Which of the 9 crystals with the zinc-blende structure has a band gap of 1.352 eV, within 0.100 eV? To answer this, candidates were calculated one after another with LDA in SIESTA 5.4.2. For reference, the previously calculated formation energy of each candidate is given in the table.

| candidate | formation energy (eV/atom) |
|---|---|
| GeSn | 0.0239 |
| AlP | −0.6067 |
| MnSi | 0.9699 |
| MgO | −2.9330 |
| GeTe | 0.2624 |
| HgSe | −0.2251 |
| AlAs | −0.4991 |
| AlN | −1.9006 |
| AlSb | −0.1615 |

For crystals with the zinc-blende structure, previous calculations indicate that those with a higher formation energy mostly have a smaller band gap, and the next candidate was chosen on this basis. We began with GeTe, for which the band gap was calculated to be 0.000 eV. With the result below the target, the search moved to AlAs, whose formation energy is lower at −0.4991 eV/atom, and obtained 1.406 eV. As the value lies within the tolerance, this is the crystal sought, found after two runs.